**Finding the strain along [1-100] under uniaxial stress that sets the volume per atom of MoN2 (P6_3/mmc)**

For MoN2 (P6_3/mmc), the strain along [1-100] under uniaxial stress is changed until the volume per atom is 9.363 Å³, within 0.006 Å³. All runs are done with PBEsol in Quantum ESPRESSO 7.5. Only the values 0, +0.8, +1.6 and +2.4 % can be sampled in the calculations.

The first run, at 0 %, gives 9.282 Å³. The value is too low at this point. We moved to +1.6 %, since stretching a crystal usually gives it more volume. The new value is 9.367 Å³. This is within the tolerance of the target. The search ends here. The runs, interpolated, place an exact 9.363 Å³ at about +1.525 %.